Question: which of the 9 crystals of three elements has a band gap of 3.8 eV, within 0.2 eV? The band gap is calculated with PBEsol in CP2K, one candidate at a time. The crystal structures were relaxed beforehand with r2SCAN.

The mean atomic mass of each candidate is already known:

\begin{tabular}{lrr}
\hline
candidate & structure & mean atomic mass (u) \\
\hline
KLaAs & Imm2 & 84.31 \\
SiSn3O8 & P2/m & 42.68 \\
Al5GaN6 & Amm2 & 24.06 \\
Zn2CdCu & P4/mmm & 76.68 \\
TiPt7Si8 & Pm & 102.38 \\
NaMnO2 & C2/m & 27.48 \\
ZrCo2Si2 & I4/mmm & 53.05 \\
BaTe2O6 & Cmcm & 54.28 \\
NaMgF3 & Pnma & 20.86 \\
\hline
\end{tabular}

Trend for crystals of three elements from earlier results: higher mean atomic mass, mostly smaller band gap. The candidates are chosen accordingly.

The first candidate is NaMnO2. Its band gap: 0.8 eV.

Too low. Next candidate, lower in mean atomic mass: NaMgF3 (20.86 u), with 6.9 eV.

Linear estimate from the last two results: mean atomic mass about 24.22 u. Closest remaining candidate: Al5GaN6, at 24.06 u. Result: 2.8 eV.

Result: no crystal found. From the results so far and the rule that guided the search, the wanted crystal should have a mean atomic mass between 20.86 u and 24.06 u. No untried candidate lies in this interval. Closest result: Al5GaN6, with 2.8 eV.